# Selection among crystals of three elements by minimum direct gap

Which of 13 crystals of three elements has a minimum direct gap of 6.8 eV within 0.2 eV? Candidates are calculated one at a time with mBJ in VASP. The geometries used here come from an earlier relaxation with PBE.

The candidates and their known mean atomic mass values are as follows.

| candidate | structure | mean atomic mass (u) |
|---|---|---|
| Al4GaN5 | R3m | 24.77 |
| AlGa3O6 | R3 | 33.21 |
| NaReO4 | I4_1/a | 45.53 |
| YSc2N3 | P-3m1 | 36.81 |
| ScGaO3 | P6_3/mmc | 32.54 |
| Ag3PSe3 | R3c | 84.50 |
| TaO2F | P4/mmm | 57.99 |
| SnPbF4 | P2_1 | 66.98 |
| LiInO2 | Cmmm | 38.44 |
| LiScF4 | R-3m | 21.31 |
| Sc3InO6 | R3 | 34.57 |
| PtSnSe | P2_13 | 130.92 |
| In2CdTe4 | I-4 | 121.78 |

The choice of candidate follows a trend seen in earlier results for crystals of three elements. There, a higher mean atomic mass mostly comes with a smaller minimum direct gap.

The first candidate is In2CdTe4, with a minimum direct gap of 1.5 eV. To raise the value, a crystal with a lower mean atomic mass is taken: Al4GaN5, at 24.77 u. Its result is 4.0 eV. The last value is too low. Moving to a lower mean atomic mass, the next candidate is LiScF4, with 21.31 u. It gives 6.8 eV. This is the crystal sought, and the search ends.